The band gap of Sb2Se3 (single layer) should reach 0.672 eV, within 0.010 eV. The biaxial strain in its plane needed for this is found by PBEsol calculations in VASP 6.6.1. Calculations are available only at 0, +1, +2 and +4 %.

The first run, at 0 %, gives 0.718 eV. With the value of the first run too high at the extreme setting, the search can proceed in one direction only. It continues with +1 %, giving 0.666 eV. This is within tolerance of the target, 0.672 eV, and the search ends after two runs. Interpolation between the runs places exactly 0.672 eV at about +0.88 %.